For SrHfCuO4 (I4mm), the pressure is varied until the density comes to 7.652 g/cm³ within 0.020 g/cm³. Method: PET-OMat-S, program: UPET. Runs are possible only at the following settings: 0, 2.5, 5, 7.5 and 10 GPa.

At 0 GPa, 7.391 g/cm³ is obtained. Result so far: too low. It is known that pressure raises the density. Accordingly, 5 GPa was run next and gave 7.650 g/cm³. This is within the tolerance, and the search ends.